## Finding the biaxial strain in the (010) plane that gives B2AsN (C2/m) a target volume per atom

We determine the biaxial strain in the (010) plane at which the volume per atom of B2AsN (C2/m) reaches 10.459 Å³ within 0.050 Å³, using r2SCAN calculations in VASP. The accessible settings are limited to -3, -1.5, 0, +1.5 and +3 %.

The first run, at +3 %, gives 11.450 Å³.

Because stretching a crystal usually gives it more volume, a result that is too high points to +1.5 % as the next setting. This run gives 11.210 Å³.

Next comes −3 %, the setting closest to the linear estimate of about −3.2 %. It gives 10.478 Å³.

This value is within the tolerance, and the search stops here after three runs.